Finding the biaxial strain in the (001) plane that gives TaNbN2 (Pm) a target mean nearest-neighbour distance

The aim of this search is to find the biaxial strain in the (001) plane at which the mean nearest-neighbour distance of TaNbN2 (Pm) reaches 2.2378 Å, within 0.0020 Å. Each run is a PBE calculation in VASP. Runs are available only at the following settings: -2, -1, 0, +1 and +2 %.

Starting at +2 %, the calculation returns 2.2434 Å. So far the value is too high. It is known that stretching a crystal usually moves its atoms apart, and this points to 0 % as the next setting. The run there returns 2.2280 Å. A linear estimate from the last two results places the target near +1.3 %. The next run is therefore at +1 %, the closest setting available, and it gives 2.2366 Å. This result is within the tolerance, so the search ends here.